# PdBi (Cmc2_1): the biaxial strain in the (100) plane that gives a chosen mean nearest-neighbour distance

For PdBi (Cmc2_1), the biaxial strain in the (100) plane is sought at which the mean nearest-neighbour distance equals 2.8502 Å to within 0.0004 Å. The runs use PBEsol in VASP 6.6.1. Calculations can be done at -1.6, -0.8, 0, +0.8 and +1.6 % and at no other setting.

Starting at -0.8 %, the result is 2.8514 Å. The value is too high. Since a single run does not show the direction, a second one follows at -1.6 % and gives 2.8515 Å. The last step went the wrong way, so the next run is at 0 %, on the other side. It gives 2.8503 Å. This is within the tolerance, and the search ends.